## Matching a wanted band gap across films that contain lanthanum

Which of 12 films that contain lanthanum has a band gap of 1.094 eV within 0.200 eV? Band gap is calculated one candidate at a time with r2SCAN in the unnamed code.

Each candidate's mean nearest-neighbour distance is already known from earlier calculations:

```
candidate         crystal structure    film  mean nearest-neighbour distance (Å)
LiLaTiO4(100)                P4/nmm   3.8 Å                               1.9766
LaIrP(110)                   I4_1md   4.4 Å                               2.4552
KLaHf2O6(100)                 I-42m  11.4 Å                               2.1257
LaNiBN(001)                  P4/nmm  14.7 Å                               1.9092
LaBiO4(001)                    C2/c   8.3 Å                               2.1280
La2InNi2(100)                P4/mbm  11.3 Å                               2.6842
LaAs(110)                 rock salt  19.7 Å                               3.0331
LaAlO3(11-20)                  R-3c  10.7 Å                               1.9710
LaAgSO(100)                  P4/nmm  16.4 Å                               2.4668
LaNiBi(110)            half-Heusler  11.7 Å                               2.6917
La2MgMnO6(11-20)                R-3   5.5 Å                               1.9567
LaGeSn(100)                   I-4m2   8.7 Å                               2.8215
```

In earlier results for films that contain lanthanum, mean nearest-neighbour distances and band gaps mostly move in opposite directions: a larger mean nearest-neighbour distance usually means a smaller band gap. This guides the choice.

First candidate: KLaHf2O6(100), 4.281 eV. The result is too high, which points to a larger mean nearest-neighbour distance. The next candidate is therefore LaGeSn(100), with a mean nearest-neighbour distance of 2.8215 Å, and it gives 0.000 eV. A straight line through the last two results gives a mean nearest-neighbour distance of about 2.6437 Å. The nearest candidate left, La2InNi2(100) with 2.6842 Å, gives 0.000 eV. Since the result falls short, the next pick has a smaller mean nearest-neighbour distance: LaIrP(110) at 2.4552 Å, yielding 0.000 eV. Since the target is undershot, the next candidate is LaBiO4(001), whose mean nearest-neighbour distance is smaller at 2.1280 Å, and it returns 1.197 eV. This crystal is the one looked for, and the search ends here.